For ScBN2 (Cm), the biaxial strain in the (100) plane is sought at which the minimum direct gap equals 0.737 eV to within 0.020 eV. Each run uses PBE in SIESTA. The structures used here had been relaxed with PBEsol in a previous step. Calculations are available only at 0, +0.8, +1.6 and +2.4 %.

The search begins at +1.6 %, with a result of 0.601 eV.

This falls short of the target. A second run at +0.8 % is needed to find the direction, and it gives 0.477 eV.

A linear estimate from the last two runs places the target near +2.48 %. The closest setting that can be run is +2.4 %, and it gives 0.725 eV.

This run is within the tolerance, and the search concludes after three runs.